## Adjusting the pressure to reach a target change in volume per atom in YScAlN3 (I4mm)

We look for the pressure at which YScAlN3 (I4mm) has a change in volume per atom of -2.53 %. A result within 0.30 % of this counts as a match. All runs use PBEsol in VASP. Before we look for an answer, keep in mind that calculations can only be run at a fixed set of settings, namely 3, 6, 9 and 12 GPa.

To start, we run the calculation at 6 GPa. It gives -3.06 %.

The result is lower than we want, but one run cannot tell us the direction to take. We therefore make a second run at 9 GPa, which gives -4.41 %.

The value got worse, which means we went in the wrong direction. We next run at 3 GPa, on the opposite side, and get -1.61 %.

Between 3 GPa and 6 GPa there is no further setting to try, and the target of -2.53 % falls between their results. Since neither lies within the tolerance, no setting matches. Of the two, 6 GPa comes closest, giving -3.06 %. Joining the two results by a straight line, we would reach the target at about 4.9 GPa.